Which of 15 films with (010) faces has an ionisation energy of 5.238 eV, to within 0.100 eV? To find out, the ionisation energy is calculated for one candidate at a time with r2SCAN in the unnamed plane-wave code. For each candidate, the mean nearest-neighbour distance has already been calculated. Those values are as follows.

```
candidate         crystal structure                    film  mean nearest-neighbour distance (Å)
AlGa2In2P5(010)                  Cm                   7.9 Å                                 2.38
Nb2AsP(010)                    Imm2                   3.4 Å                                 2.44
SiO2(010)                    Pna2_1                  17.8 Å                                 1.60
TiRuO4(010)                    Cmmm                   6.6 Å                                 1.88
ScInN2(010)                       –  8 Å, Sc at the surface                                 2.17
MgGeP2(010)                  Pna2_1                  16.3 Å                                 2.35
NbVO5(010)                       Cm                   9.2 Å                                 1.73
In3BiS6(010)                 P2_1/m                   5.8 Å                                 2.45
ZrGeO4(010)                    Cmmm                  13.4 Å                                 1.92
ScTaO4(010)                    P2/c                   5.7 Å                                 1.91
YSc2N3(010)                    C2/m                   9.9 Å                                 2.14
TlAgTe(010)                    Pnma                   7.3 Å                                 2.91
Zn2CdHg2Te5(010)               Imm2                   4.5 Å                                 2.67
Li3Al2GaO6(010)                C2/m                   8.5 Å                                 1.88
BaSrZn2S2O2(010)               Amm2                   5.8 Å                                 2.19
```

For films with (010) faces, past results indicate that the mean nearest-neighbour distance and the ionisation energy tend to move in opposite directions. A larger mean nearest-neighbour distance therefore points to a lower ionisation energy, which informs the next choice.

We start with In3BiS6(010), which gives 5.725 eV. Too high, so we turn to a larger mean nearest-neighbour distance, choosing Zn2CdHg2Te5(010) (2.67 Å), which gives 5.273 eV. With that result, the search has found its crystal, after two runs.